## Locating the strain along [001] under uniaxial stress that yields the required transverse strain in AlSb (zinc blende)

To find the strain along [001] under uniaxial stress giving AlSb (zinc blende) a transverse strain of −0.5 % (tolerance 0.1 %), a series of SevenNet-0 calculations was carried out in SevenNet. Runs can be carried out at -3, -1.5, +1.5 and +3 %, and nowhere in between.

The initial calculation, at −1.5 %, returns 0.6 %. At this stage the result is too high. It is known that a crystal that is stretched in one direction usually shrinks across it, so the search moved to +3 %, which gave −1.1 %. On a linear estimate from the two latest runs, the target lies near +1.4 %. The nearest setting is +1.5 %, giving −0.5 %. That is close enough to the target of −0.5 %, and the search stops after three runs.